Which biaxial strain in the (110) plane puts the mean nearest-neighbour distance of WO3 (P4/nmm) at 1.8304 Å, allowing 0.0010 Å either way? Runs with PBEsol in SIESTA provide the answer. Runs were possible at a fixed set of values, namely -4.5, -3, -1.5 and 0 %.

At 0 %, the first calculation yields 1.8365 Å. The result is too high. Basic physics says that stretching a crystal usually moves its atoms apart. This makes -1.5 % the sensible next setting. It returns 1.8302 Å. This result is close enough to the target of 1.8304 Å. The search is over after two runs. Interpolation between the runs suggests that -1.45 % would give exactly 1.8304 Å.